## Finding a crystal among crystals of space group P-43m that has the wanted band gap

Which of these 13 crystals of space group P-43m has a band gap of 2.736 eV, within 0.100 eV? The band gap is calculated with r2SCAN+rVV10 in VASP, one candidate at a time. Earlier calculations have already provided the formation energy for all candidates. They are:

```
candidate    formation energy (eV/atom)
Zn4Te3S                           -0.61
ZnCd3Te4                          -0.51
TaSi3Ge4                           0.43
H4BrN                             -0.66
Zn4TeS3                           -0.84
Au4BrN                             0.52
Ga4Sb3P                           -0.23
Ge5Sn3                             0.04
Ti4Ni3PtGe4                       -0.79
Al4Sb3P                           -0.30
Si3Ge4Sn                           0.06
Ti4NiPt3Ge4                       -0.90
Na2Mg3Te4                         -0.98
```

Among crystals of space group P-43m, a higher formation energy has mostly gone with a smaller band gap in earlier results, and the search uses that as a guide.

1. The first candidate is Si3Ge4Sn, with a band gap of 0.475 eV.
2. That is too low, so next comes a crystal with a lower formation energy: Ti4Ni3PtGe4, at -0.79 eV/atom. It gives 0.379 eV.
3. With Ti4Ni3PtGe4, the result moved away from the target instead of toward it. The formation energy isn't all that counts, so we go on with the search. Since that is too low, we pick Na2Mg3Te4, whose formation energy is lower at -0.98 eV/atom. Its result is 2.715 eV.

That fits, so the search stops with this crystal.